For PbTiO3 (P4mm), the question is what strain along [001] under uniaxial stress gives a density of 7.13 g/cm³, within 0.01 g/cm³. Runs at different settings were calculated in VASP 6.6.1 with PBE. Only a fixed set of settings is available for the runs, namely -1.6, -0.8, 0, +0.8 and +1.6 %.

A first run is made at 0 %, and it gives 7.16 g/cm³.

Because stretching a crystal usually lowers its density, and the value at this point is too high, it makes sense to move to +0.8 %. This run gave 7.13 g/cm³. The target of 7.13 g/cm³ is reached at +0.8 %, where the value is 7.13 g/cm³. This needed two runs.